Ga2In6Se5S3 (Pm): choosing the biaxial strain in the (001) plane to reach a given volume per atom

At what biaxial strain in the (001) plane does the volume per atom of Ga2In6Se5S3 (Pm) come to 26.77 Å³, within 0.04 Å³? Calculations with PET-OMat-S+D3(BJ) in UPET provide the answer. Only a fixed set of settings could be run, namely -2.4, -1.6, -0.8 and 0 %.

My first calculation was made at 0 % and gave 27.09 Å³.

The last result was too high, and because stretching a crystal usually gives it more volume, the following run used -0.8 %. It returned 26.79 Å³.

With this value inside the tolerance, I ended the search, having made two runs.